Selecting among crystals that contain calcium by longitudinal speed of sound

The task is to find which of 13 crystals that contain calcium has a longitudinal speed of sound of 6.34 km/s, within 0.20 km/s. The longitudinal speed of sound is calculated for one candidate at a time with PET-MAD-S 1.6 in UPET 0.3.1.

Already known for every candidate is the mean atomic mass, listed here:

| candidate | mean atomic mass (u) |
|---|---|
| Ca4SnBi (P4mm) | 81.3 |
| CaLa3Sn2 (P-3m1) | 115.7 |
| CaTe (rock salt) | 83.8 |
| CaScSiH (P-6m2) | 28.5 |
| CaMg2CdS4 (Cm) | 41.2 |
| Ca2AgPb (Amm2) | 98.8 |
| CaZnCu4 (Cmmm) | 59.9 |
| CaB6 (Pm-3m) | 15.0 |
| CaIF (P4/nmm) | 62.0 |
| Ca12As3PN4 (Pm) | 39.6 |
| CaHgF4 (P4/nmm) | 52.8 |
| CaO (rock salt) | 28.0 |
| Ca2Au3PdSi4 (C222) | 89.0 |

Earlier results for crystals that contain calcium show that those with a higher mean atomic mass mostly have a lower longitudinal speed of sound. The search uses this to choose the next candidate.

1. The search starts with CaTe, which gives 4.21 km/s.
2. The result is too low, so the next candidate has a lower mean atomic mass: CaZnCu4, with 59.9 u. It gives 4.67 km/s.
3. With the value too low, Ca12As3PN4 follows, with a lower mean atomic mass of 39.6 u. It yields 6.22 km/s.

The result for Ca12As3PN4, 6.22 km/s, lies within the tolerance, and the search stops after three runs.